Search among crystals with the cubic Laves structure for a chosen density

The question here is which of 12 crystals with the cubic Laves structure has a density of 8.3 g/cm³, within 0.3 g/cm³. The density was calculated with r2SCAN in the unnamed plane-wave code, for one candidate at a time. The mean atomic mass of every candidate is known in advance and is listed below.

| candidate | mean atomic mass (u) |
|---|---|
| ZrW2 | 152.97 |
| MgZn2 | 51.69 |
| SrRh2 | 97.81 |
| CaAl2 | 31.35 |
| LaMg2 | 62.51 |
| NaAu2 | 138.98 |
| CaNi2 | 52.49 |
| HfV2 | 93.46 |
| NbZn2 | 74.56 |
| SrAl2 | 47.19 |
| LaRh2 | 114.91 |
| YNi2 | 68.76 |

For crystals with the cubic Laves structure, earlier results indicate that the density is mostly higher where the mean atomic mass is higher. The choice of candidates follows this trend.

The first candidate is NaAu2, whose density comes out as 11.4 g/cm³. Since the result is too high, we moved to a lower mean atomic mass and calculated SrRh2 (97.81 u), obtaining 8.6 g/cm³. This crystal satisfies the target of 8.3 g/cm³, which ends the search.